Finding the share of Ca replaced by Sr that gives Ca4LiGaAs4 (Cm) a desired density

To find out which share of Ca replaced by Sr gives Ca4LiGaAs4 (Cm) a density of 3.949 g/cm³, within 0.030 g/cm³, we carry out a series of PET-OMat-S calculations in UPET. Calculations are available only at the following settings: 0, 25, 50, 75 and 100 %.

The first run, at 25 %, gives 3.816 g/cm³. Being below the target, this result calls for a second run to find the trend. At 0 % we obtain 3.616 g/cm³. Drawing a straight line through the two most recent results, the target lies at roughly 42 %. At the nearest setting, 50 %, the result is 3.953 g/cm³. That is close enough to the target of 3.949 g/cm³, and the search stops.